This search looks for the biaxial strain in the (001) plane giving Al3Cu2Ag (Fmm2) a volume per atom of 14.96 Å³, with a tolerance of 0.02 Å³. Each run is an r2SCAN calculation in VASP 6.6.1. We can run at -0.8, 0, +0.8 and +1.6 % and at no other settings.

At 0 % the calculation returns 14.74 Å³. Current result too low. Physically, stretching a crystal usually gives it more volume. That points towards +0.8 %, which returns 14.84 Å³.

The last two runs, joined by a straight line, point to roughly +1.76 %. Running at +1.6 %, the nearest available, gives 14.96 Å³. This is within tolerance, so the answer is +1.6 %, giving 14.96 Å³ against a target of 14.96 Å³. In all, three runs were needed.